The task is to find, among 14 crystals that contain molybdenum, one whose maximum zone-centre phonon frequency without LO shift is 346.78 cm⁻¹ within 20.00 cm⁻¹. The maximum zone-centre phonon frequency without LO shift comes from PBEsol calculations in the unnamed plane-wave code, run for one candidate at a time.

For each candidate, the volume per atom from earlier calculations is as follows.

| candidate | structure | volume per atom (Å³) |
|---|---|---|
| TaMo2 | I4/mmm | 16.009 |
| VMoSi4 | Cmmm | 12.925 |
| WMoSi2Ge2 | Cmmm | 14.097 |
| AlWMo2 | P4_2/mmc | 14.989 |
| WMoSi | half-Heusler | 17.306 |
| TiMo3 | P4/mmm | 15.258 |
| GaMo2C | R3m | 12.923 |
| WMoO6 | P4/n | 13.481 |
| VMoSi4 | C2/m | 12.901 |
| TaMoN2 | P6_3/mmc | 10.229 |
| NbMo5 | P4/mmm | 15.652 |
| TiMoGe | P3m1 | 16.127 |
| WMo8 | I4/mmm | 15.370 |
| Mo2Si3Ge | Amm2 | 13.652 |

The choice follows a trend seen in earlier results for crystals that contain molybdenum: those with a larger volume per atom mostly have a lower maximum zone-centre phonon frequency without LO shift.

The search begins with TaMoN2, which gives 638.40 cm⁻¹. Too high. The next candidate is VMoSi4 (C2/m), whose volume per atom is larger at 12.901 Å³, and it gives 423.43 cm⁻¹. A straight line through the last two results puts the target at a volume per atom of about 13.854 Å³. Of the remaining candidates, Mo2Si3Ge comes closest with 13.652 Å³, and it gives 408.61 cm⁻¹. Linearly, the last two results point to a volume per atom near 16.785 Å³. The next candidate is WMoSi, whose volume per atom of 17.306 Å³ is nearest, and it gives 270.48 cm⁻¹. Drawing a straight line through the last two results gives a volume per atom of roughly 15.288 Å³. The closest remaining match is TiMo3 at 15.258 Å³, with a result of 309.32 cm⁻¹. The result is below the target, so I moved to a crystal with a smaller volume per atom, namely AlWMo2 at 14.989 Å³. It gives 357.38 cm⁻¹. That is within the tolerance, so this crystal is the one being looked for.